## Biaxial strain in the (010) plane and the volume per atom of ZrTi3Si2Ge2 (Pm)

The question addressed here is at which biaxial strain in the (010) plane the volume per atom of ZrTi3Si2Ge2 (Pm) comes to 16.146 Å³, allowing a deviation of 0.030 Å³. Calculations with MACE-MPA-0, run in MACE, are used to answer it. Because runs are possible only at -1.6, -0.8, 0, +0.8 and +1.6 %, any setting outside this list lies beyond what the data set can address.

The first run, at +1.6 %, gives 16.479 Å³. The value so far was too high, and since stretching a crystal usually gives it more volume, the search moved to 0 %, which gave 16.147 Å³. As this lies within the tolerance of the target, the search ended at this point.